Using revPBE in GPAW, we calculate the minimum direct gap of 15 crystals that contain chlorine one by one until a value of 0.811 eV, within 0.200 eV, is found. These calculations start from structures relaxed with PBE, not with the method used for the properties themselves. The mean atomic mass of each candidate is already known and is listed in the table below.

| candidate | structure | mean atomic mass (u) |
|---|---|---|
| YClO | P4/nmm | 47 |
| Cs2NaAuCl6 | I4/mmm | 70 |
| CsRbPtCl6 | F-43m | 70 |
| GaHgS2Cl | P2/m | 74 |
| TlClO4 | F-43m | 51 |
| Ag2BrCl | R-3m | 83 |
| GaCdS2Cl | P2/m | 56 |
| Mn2BiCl | P-6m2 | 89 |
| Li5AuCl6 | R3 | 37 |
| Li3AgBrCl3 | I4mm | 39 |
| Tl2BrCl | P4/mmm | 131 |
| ZnGaS2Cl | P2/m | 47 |
| CaClF | P6_3/mmc | 32 |
| Cs2LaAgCl6 | Fm-3m | 73 |
| Cs2RbLaCl6 | Fm-3m | 70 |

To guide the choice, we rely on earlier results for crystals that contain chlorine: in these, a higher mean atomic mass is mostly found together with a smaller minimum direct gap.

Our first calculation is for GaHgS2Cl, and the result is 1.043 eV.

To bring the value down, the next candidate is Ag2BrCl, with a higher mean atomic mass, namely 83 u. Its result is 0.871 eV.

This is close enough to the target of 0.811 eV, so this is the crystal we set out to find.